Sought: a crystal among 10 crystals of space group I4mm with a degree of spin polarisation near the Fermi level of 55 %, to within 2 %. Calculations use LDA in SIESTA, one candidate after another. Before these calculations, all structures had been relaxed with PBEsol.

The known mean atomic masses of the candidates are listed below.

| candidate | mean atomic mass (u) |
|---|---|
| HfVRuN3 | 62 |
| Fe3CoPd3 | 78 |
| HfTi3CrN5 | 44 |
| ZrTi3CrN5 | 36 |
| CaCr2AsP | 50 |
| CaCo2AsP | 53 |
| ZrHfCrN3 | 61 |
| HfCrRuN3 | 62 |
| CaMn2AsP | 51 |
| BaHfCoO4 | 63 |

Within crystals of space group I4mm, mean atomic mass and degree of spin polarisation near the Fermi level mostly rise together in earlier results, with a higher mean atomic mass giving a higher degree of spin polarisation near the Fermi level. This guides which candidate comes next. The search starts with ZrHfCrN3, which gives 4 %. That lies below the target. Choosing a higher mean atomic mass leads to Fe3CoPd3, at 78 u, which gives 56 %. It is therefore the crystal that was sought, and no further candidates need checking.